At which strain along [010] under uniaxial stress does the maximum zone-centre phonon frequency without LO shift of Si2Ge3Sn (Imm2) reach 411.7 cm⁻¹, within 0.6 cm⁻¹? Calculations with LDA in VASP answer this. No setting other than -3, -2, -1 and 0 % can be run.

Starting at 0 %, we obtain 403.0 cm⁻¹.

With the first run at an extreme setting and its value too low, the search can only continue to one side. −2 % gives 411.7 cm⁻¹.

The target, 411.7 cm⁻¹, is met within tolerance, and the search ends.